Target: minimum direct gap of GaIn3Se4 (single layer) equal to 2.111 eV (tolerance 0.040 eV). Varied: biaxial strain in its plane. Method: HSE06@PBE, GPAW. Input structures: relaxed with PBEsol. The permitted settings are 0, +1, +2 and +4 %. No other values can be requested.

A first calculation at 0 % gives 2.488 eV. +1 % is run second. The first run used an extreme setting and gave too high a value, which leaves only settings on one side. The value for +1 % is 2.284 eV. A straight line through the last two runs reaches the target at about +1.8 %. The nearest available setting is +2 %, which gives 2.087 eV. That lies within the tolerance, so no further runs are made.

Each run is given below, in the sequence in which it was carried out.

```
strain (%),minimum direct gap (eV)
0,2.488
1,2.284
2,2.087
```